**Target electron affinity among films with (001) faces that contain sulfur**

The search covers 9 films with (001) faces that contain sulfur, with a target electron affinity of 4.40 eV and a tolerance of 0.08 eV. The electron affinity of one candidate at a time is calculated with PBEsol in the unnamed code. Previously calculated values of band gap are as follows.

```
candidate         crystal structure                    film  band gap (eV)
RuS2(001)                      Pa-3                   8.4 Å           0.80
Ti3S2O4(001)                      –   7 Å, S at the surface           1.07
La5Bi5S2O18(001)                  –  10 Å, S at the surface           0.30
KNa2SbS4(001)                 I-42m                   7.8 Å           2.35
Ti2SO3(001)                       –   9 Å, S at the surface           1.98
Zn2Sn2SO5(001)                    –  12 Å, S at the surface           0.26
CaSO4(001)                     Cmcm                  10.5 Å           5.57
TaInSe2S2(001)               P2_1/c                   6.3 Å           0.83
Ba2CuP2S2O6(001)                  –  13 Å, S at the surface           0.18
```

The choice of candidates follows a trend seen in earlier results for films with (001) faces that contain sulfur, where a larger band gap mostly goes with a smaller electron affinity.

Candidate 1 is CaSO4(001), and the result is 1.59 eV.

With the result too low, the search turns to a smaller band gap. KNa2SbS4(001), with 2.35 eV, gives 3.86 eV.

The linear estimate from the last two results is a band gap of about 1.58 eV. Ti2SO3(001), with 1.98 eV, is the nearest remaining candidate. Its result is 5.20 eV.

The search ends without a match. From the results so far and the rule that guided the search, the wanted crystal should have a band gap between 1.98 eV and 2.35 eV, but none of the untried candidates lies in that interval. The closest result was that of KNa2SbS4(001), at 3.86 eV.